Adjustment of the volume per atom of ZrHf3O8 (Amm2) by variation of strain along [100] under uniaxial stress

The aim is to find the strain along [100] under uniaxial stress at which the volume per atom of ZrHf3O8 (Amm2) reaches 10.974 Å³, within 0.006 Å³. This is determined by calculations with PBEsol in GPAW. Only the settings -1.6, -0.8, 0, +0.8 and +1.6 % can be used for the runs.

The first run, at 0 %, gave 10.944 Å³. It is known that stretching a crystal usually gives it more volume. Because the current value is too low, +1.6 % was chosen next, and it yielded 11.003 Å³. Joining the last two results by a straight line puts the target at roughly +0.81 %. At +0.8 %, the nearest available setting, the result was 10.973 Å³. This lies within the tolerance, and the search was completed.